# Matching a wanted density of states near the Fermi level within films that contain zirconium

We have 8 films that contain zirconium and want one whose density of states near the Fermi level is 0.55 states/eV per atom, give or take 0.03 states/eV per atom. The density of states near the Fermi level is calculated with PBE in VASP, one candidate at a time. Earlier calculations already give the mean nearest-neighbour distance of each candidate, listed below.

| candidate | crystal structure | film | mean nearest-neighbour distance (Å) |
|---|---|---|---|
| ZrTiSi2(100) | Pmn2_1 | 5.6 Å | 2.5029 |
| ZrTiGe2(010) | Amm2 | 3.9 Å | 2.6883 |
| Zr2Al3Ag3(100) | – | 8 Å, Ag at the surface | 2.8117 |
| Zr2Zn(101) | I4/mmm | 12.6 Å | 2.9210 |
| Zr2TiN3(001) | I4/mmm | 20.3 Å | 2.1811 |
| ZrSi(010) | Cmcm | 10.0 Å | 2.6753 |
| ZrTa5C6(100) | C2/m | 9.6 Å | 2.1823 |
| ZrTa2Si6(001) | C222 | 6.7 Å | 2.5946 |

Previous calculations on films that contain zirconium show a pattern: where the mean nearest-neighbour distance is larger, the density of states near the Fermi level is mostly higher as well. This steers our choice.

Our first calculation, for ZrSi(010), gives 0.81 states/eV per atom. Too high. Going to a smaller mean nearest-neighbour distance, we tried ZrTa2Si6(001) (2.5946 Å) and got 0.90 states/eV per atom. Contrary to the rule of thumb, ZrTa2Si6(001) took us further from the target. Clearly the mean nearest-neighbour distance doesn't decide everything, and the search goes on. To bring the value down to the target, we chose a crystal with a smaller mean nearest-neighbour distance, namely ZrTa5C6(100) at 2.1823 Å. The result is 0.33 states/eV per atom. The result is below the target, so the next pick has a larger mean nearest-neighbour distance. That is ZrTiSi2(100), with 2.5029 Å, and it gives 0.54 states/eV per atom. That matches the target of 0.55 states/eV per atom, so this crystal is our answer and the search is done.